## Matching a set formation energy within a group of crystals of space group P-6m2

A formation energy of 0.36 eV/atom, within 0.07 eV/atom, is sought among 15 crystals of space group P-6m2. Candidates are calculated one after another with PBEsol in the unnamed plane-wave code. The mean nearest-neighbour distance of every candidate is known from earlier calculations. It is listed in the following table.

| candidate | mean nearest-neighbour distance (Å) |
|---|---|
| Zr2CN | 2.28 |
| Ag6RhIr | 2.80 |
| TaWMoAs3 | 2.55 |
| RuMo3Si4 | 2.47 |
| TiTa3N4 | 2.18 |
| Cu2PdSn | 2.48 |
| Ru9Mo | 2.64 |
| HfNbAl3C4 | 2.07 |
| RhMo3 | 2.71 |
| Be3In | 2.38 |
| HfNbMoC | 2.36 |
| Sc5AlN6 | 2.10 |
| Co2Pt2SiGe | 2.45 |
| Zr2Mo3N5 | 2.18 |
| Ti4InSnC2 | 2.33 |

Among crystals of space group P-6m2, a larger mean nearest-neighbour distance mostly goes with a higher formation energy, according to earlier results. The search made use of this. The search starts with TiTa3N4. The result is -1.27 eV/atom. This is too low. A crystal with a larger mean nearest-neighbour distance is next. This is RhMo3, with a mean nearest-neighbour distance of 2.71 Å. It gives 0.15 eV/atom. A linear estimate from the last two results gives a mean nearest-neighbour distance of about 2.79 Å. The closest remaining crystal is Ag6RhIr, at 2.80 Å. Its result is 0.34 eV/atom. The crystal meets the condition. The search took three runs.